Suppose we need a crystal with a formation energy of -1.706 eV/atom, within 0.080 eV/atom, and we have 14 crystals of space group Pmc2_1 to choose from. The formation energy is calculated with PBE in VASP 6.6.1, one candidate at a time.

Before we start, it helps to look at what earlier calculations tell us. The following table gives the mean nearest-neighbour distance for each candidate.

```
candidate   mean nearest-neighbour distance (Å)
ZnCuSe2                                   2.415
Ti2NiPtSi2                                2.434
VNiRu2Si2                                 2.447
MgZnGe2O6                                 1.942
MgZnSe2                                   2.512
LiHO                                      1.317
HfPtSi2                                   2.563
NbVO5                                     1.784
Ce2InCoAg                                 2.735
FeNiGe2                                   2.361
Mo2AsP                                    2.493
NiPdGe2                                   2.424
NbWO5                                     1.852
YScCoNi                                   2.582
```

Earlier work on crystals of space group Pmc2_1 shows a trend that helps here, since a larger mean nearest-neighbour distance tends to come with a higher formation energy. Following this trend, we can pick the next candidate more sensibly.

1. To get started, we calculate YScCoNi and obtain -0.318 eV/atom.
2. The result is too high. Following our rule, we turn to NbWO5, which has a smaller mean nearest-neighbour distance of 1.852 Å, and obtain -2.295 eV/atom.
3. A linear estimate from the last two results gives a mean nearest-neighbour distance of about 2.069 Å. The closest remaining candidate is MgZnGe2O6, at 1.942 Å. The result is -1.748 eV/atom.

That is close enough to -1.706 eV/atom, which makes this crystal the one we wanted. We needed three runs to find it.